Solution: choosing the thickness of a film with (110) faces that gives LiBO2 (I-42d) its wanted band gap

Using PBE in VASP 6.6.1, runs at several settings of thickness of a film with (110) faces are made until the band gap of LiBO2 (I-42d) lies within 0.020 eV of 5.356 eV. At settings other than 4.5, 6, 7.4 and 8.9 Å, no runs are possible.

A first calculation at 7.4 Å yields 5.444 eV. The result lies above the target. To find the direction, a second run is made at 8.9 Å: 5.497 eV. The value moved away from the target. Going the other way, to 4.5 Å, gives 5.050 eV. The runs at 4.5 Å and 7.4 Å bracket the target. A run at 6 Å, between them, gives 5.353 eV. This is within the tolerance, so the search ends here.